A crystal with a prescribed longitudinal speed of sound from among crystals that contain zinc

Which of 12 crystals that contain zinc reaches a longitudinal speed of sound of 4.839 km/s, within 0.100 km/s? To answer this, I computed the longitudinal speed of sound of one candidate at a time with PET-MAD-S 1.6 in UPET 0.3.1. From earlier calculations, I compiled the mean nearest-neighbour distance of all candidates, as listed below.

| candidate | structure | mean nearest-neighbour distance (Å) |
|---|---|---|
| ZnHg3Se2S2 | Pm | 2.48 |
| Rb2K2ZnP2 | R3m | 2.87 |
| Zn2Ag3 | R-3m | 2.75 |
| SrZnF4 | Cmc2_1 | 2.07 |
| Zn4SiGeSn2N8 | P1 | 1.89 |
| Zn2CdBr4F2 | I4/mmm | 2.33 |
| ZnCdW2O8 | P2 | 1.88 |
| ZnGa8Pt | C222 | 2.54 |
| TiZnTl2S4 | C2/m | 2.59 |
| ZnCu2PbS4 | Ama2 | 2.34 |
| HfZnO3 | R3c | 1.99 |
| Zn3CdSeS3 | Pm | 2.37 |

Among crystals that contain zinc, a larger mean nearest-neighbour distance has in earlier calculations mostly gone together with a lower longitudinal speed of sound, and I relied on this to choose the next candidate.

I started the search with HfZnO3, whose longitudinal speed of sound came out as 5.867 km/s. Since the result is above the target, the next candidate was Zn2CdBr4F2, with a larger mean nearest-neighbour distance of 2.33 Å. This gave 3.637 km/s. A straight line through the last two results puts the target at a mean nearest-neighbour distance of about 2.15 Å. Of the remaining candidates, SrZnF4 comes closest, at 2.07 Å, and it gave 4.866 km/s. This crystal is therefore the one I was looking for.